Among 9 crystals that contain molybdenum, we look for a density of states near the Fermi level of 0.270 states/eV per atom, within 0.040 states/eV per atom. Calculations with WC in SIESTA 5.4.2 handle one candidate at a time. The following table lists the known mean atomic mass of each candidate:

```
candidate	mean atomic mass (u)
TiMo (CsCl type)	71.9
WMo (Cmm2)	139.9
NbMoSi4 (Cmmm)	50.2
CoCuMo6 (Pm-3)	87.3
MoB (Cmcm)	53.4
WMoO5 (I4mm)	51.4
HfTiMoSi6 (P2)	54.5
HfTiMoN3 (P3m1)	60.7
MoP (rock salt)	63.5
```

For crystals that contain molybdenum, the mean atomic mass and the density of states near the Fermi level tend to rise together. Earlier results show that a higher mean atomic mass mostly means a higher density of states near the Fermi level. The search follows that hint.

1. First up is MoP, with a result of 1.219 states/eV per atom.
2. The result is too high. The next pick is NbMoSi4, with a lower mean atomic mass of 50.2 u. It returns 0.284 states/eV per atom.

With 0.284 states/eV per atom, NbMoSi4 is the crystal we were looking for. It took two runs to find it.